At which pressure does the volume per atom of Sr2TiO4 (I4/mmm) reach 13.009 Å³? We allow a tolerance of 0.030 Å³ and find the answer with PET-OMAD-S calculations in UPET. It helps to know from the start that runs are possible only at 0, 2, 4 and 8 GPa and at no setting in between.

Our first calculation is at 0 GPa, and the result is 13.365 Å³.

The value so far is too high. We know that pressure lowers the volume per atom, so the next setting should lie on the side this points to. We try 4 GPa, which gives 12.993 Å³.

This is within the tolerance, so we stop. In total the search needed two runs.

Interpolation between the calculated points puts the exact value of 13.009 Å³ at about 3.83 GPa.